### A worked search through crystals of space group Immm for a given band gap

Among 10 crystals of space group Immm, the one with a band gap of 2.3 eV is to be found, to within 0.1 eV. The candidates are calculated one at a time in ABINIT with PBE. The structures were not relaxed in these calculations. They had already been relaxed with PBEsol. The table below gives the known mean atomic mass of all candidates.

```
candidate  mean atomic mass (u)
TiTaSi2                   71.25
Si3GeO8                   23.74
LiC                        9.48
TaNbSi2                   82.51
Mg2ZnO3                   27.00
HfTaSi2                  103.90
SiGe3O8                   31.16
Sr3Al2Sn2                 79.18
ZrTaSi2                   82.09
AlGa2N3                   34.74
```

In earlier results for crystals of space group Immm, crystals with a higher mean atomic mass mostly showed a smaller band gap. Candidates are therefore picked with this trend in mind.

A value of 0.0 eV is obtained for TaNbSi2, the first candidate. The value is too low. The next candidate is therefore AlGa2N3, whose mean atomic mass of 34.74 u is lower, and 1.4 eV is found for it. The result lies below the target. For this reason LiC is taken next, as its mean atomic mass is lower (9.48 u). A value of 3.2 eV is obtained. A straight line through the last two results puts the target at a mean atomic mass of about 22.11 u. Of the remaining candidates, Si3GeO8 comes nearest, with 23.74 u, and gives 3.9 eV. With Si3GeO8, the search has moved away from the target, contrary to the rule of thumb. Mean atomic mass is thus only a rough guide, and further candidates are tried. A higher mean atomic mass should bring the value down, so SiGe3O8 is chosen, with 31.16 u. Its result is 2.3 eV. This crystal is therefore the one that was looked for, and the search is complete.